### Controlling the mean nearest-neighbour distance of Ge3N4 (P6_3/m) with the biaxial strain in the (0001) plane

We want to find the biaxial strain in the (0001) plane at which the mean nearest-neighbour distance of Ge3N4 (P6_3/m) reaches 1.830 Å, within 0.001 Å. To answer this, we run r2SCAN+D3(BJ) calculations in the unnamed plane-wave code. Calculations can be run only at the settings -1, 0, +1 and +2 %.

At +1 %, the first calculation yields 1.838 Å. The result is too high. Physics helps with the next choice here: stretching a crystal usually moves its atoms apart. Following this, we move to 0 %, which gives 1.830 Å. The result is within the tolerance of the target value, so no further runs are needed. In total the search took two runs.